## The defect formation energy across silicon vacancies and the choice of a candidate

Which of 8 silicon vacancies has a defect formation energy of 1.60 eV, to within 0.30 eV? To answer this, the defect formation energy is calculated candidate by candidate with PBE, using VASP 6.6.1. Earlier calculations provide the outward shift of the neighbours for every candidate, and these values are collected in the table below.

| candidate | crystal structure | defect | mean outward shift of neighbours (Å) |
|---|---|---|---|
| Si4GeSn2C5 | Pm | Si vacancy (site 4 of 4), cell of 23 atoms | 0.3 |
| Si3Ge3N8 | R3 | Si vacancy, cell of 27 atoms | 0.2 |
| SiGeSn | P3m1 | Si vacancy (next to 3 Ge and 1 Sn), cell of 23 atoms | 0.0 |
| TiSi2 | Fddd | Si vacancy, cell of 35 atoms | 0.0 |
| Si3GeO8 | C2/m | Si vacancy (site 2 of 2), cell of 35 atoms | 0.1 |
| Co2SiO4 | spinel | Si vacancy, cell of 27 atoms | 0.4 |
| Mo3Si | Pm-3n | Si vacancy, cell of 31 atoms | 0.0 |
| Cr2MoSi6 | C222 | Si vacancy (next to 2 Cr, 3 Mo and 5 Si), cell of 35 atoms | −0.1 |

Earlier results for silicon vacancies show that those with a larger outward shift of the neighbours mostly also have a higher defect formation energy, and this guides the choice of the next candidate.

The first candidate is the Si vacancy in Mo3Si, for which the defect formation energy comes out as 3.41 eV.

The result is above the target, so we continue with the Si vacancy in Cr2MoSi6, a candidate with a smaller outward shift of the neighbours (−0.1 Å), and obtain 1.54 eV.

The crystal therefore matches the target within the tolerance and is the one the search was looking for.